The biaxial strain in the (001) plane at which the volume per atom of Ti2SiGe (P2_1/m) reaches 14.975 Å³, within 0.010 Å³, is sought. It is determined by calculations with PBEsol in the unnamed code. Runs are limited to the following settings: -0.5, 0, +0.5 and +1 %.

A first calculation is made at 0 %, with the result 15.048 Å³. Because stretching a crystal usually gives it more volume, a value that is too high indicates on which side the search should continue. Accordingly, −0.5 % is tried next, and 14.969 Å³ is obtained. The result agrees with the target, 14.975 Å³, to within the tolerance. The search is therefore stopped. The exact target, 14.975 Å³, corresponds to about −0.462 % when the runs are interpolated.